Picking a crystal by its maximum zone-centre phonon frequency without LO shift: a look at crystals with the Heusler structure

Among 10 crystals with the Heusler structure, we calculate the maximum zone-centre phonon frequency without LO shift of one candidate at a time with PBEsol in VASP, looking for one within 7.0 cm⁻¹ of 104.6 cm⁻¹. From previous calculations, the candidates have these values of bulk modulus:

\begin{tabular}{lr}
\hline
candidate & bulk modulus (GPa) \\
\hline
YCu2Pb & 84 \\
TiAlCu2 & 148 \\
ScAlAu2 & 132 \\
BaMg2Tl & 27 \\
MgNi2Sb & 128 \\
Mn2MoSi & 285 \\
TiZnCu2 & 148 \\
LiAlCu2 & 97 \\
InCo2Ge & 161 \\
LaTlHg2 & 61 \\
\hline
\end{tabular}

Among crystals with the Heusler structure, a higher bulk modulus has mostly gone together with a higher maximum zone-centre phonon frequency without LO shift in earlier results. That helps decide which candidate to try.

We start with Mn2MoSi, which comes out at 338.3 cm⁻¹. The result is above the target, so we turn to a crystal with a lower bulk modulus, namely MgNi2Sb (128 GPa), which gives 284.2 cm⁻¹. That is too high, so the next pick has a lower bulk modulus: LaTlHg2, at 61 GPa. It gives 108.5 cm⁻¹. That matches the target of 104.6 cm⁻¹, so this crystal is the one the search was after.